# Screening crystals of space group I4/mmm that contain niobium for a target elastic constant C33

This search looks for an elastic constant C33 of 235.9 GPa, within 10.0 GPa, among 11 crystals of space group I4/mmm that contain niobium. Each candidate is calculated in turn, using MACE-MPA-0 in MACE. Earlier calculations give the volume per atom of every candidate. The values are listed below.

| candidate | volume per atom (Å³) |
|---|---|
| TaNb2W2 | 17.3 |
| TiNbSi4 | 16.5 |
| NbNi2Si2 | 12.9 |
| ZrNb2CN2 | 11.7 |
| TiNb2CN2 | 10.7 |
| TiNb2N3 | 10.5 |
| NbAl5Pt2 | 15.2 |
| TaNb2 | 18.3 |
| TaNb4N5 | 11.1 |
| NbPt2 | 16.7 |
| Nb2Se5 | 40.6 |

The choice follows a trend seen in earlier results for crystals of space group I4/mmm that contain niobium. When the volume per atom is larger, the elastic constant C33 is mostly lower.

First candidate: TiNb2CN2. Result: 456.2 GPa. The result is above the target. Next is TaNb2, whose volume per atom is larger, at 18.3 Å³. It gives 236.7 GPa. This is the one that was looked for. The search stops after two runs.